**Finding the biaxial strain in the (001) plane that gives AlGa6InN8 (P-42m) a chosen band gap**

Using Quantum ESPRESSO 7.5 with PBE, we search for the biaxial strain in the (001) plane at which AlGa6InN8 (P-42m) reaches a band gap of 1.427 eV, within 0.008 eV. Calculations are available only at the following settings: -2.4, -1.2, 0, +1.2 and +2.4 %.

The first run, at 0 %, gives 1.402 eV. This lies below the target. To learn which way the value moves, we add a run at -2.4 %, and it gives 1.449 eV.

If we draw a straight line through the last two results, it meets the target near -1.3 %. We run at -1.2 %, the closest setting available, and obtain 1.428 eV. The result lies within the tolerance, so no further runs are needed.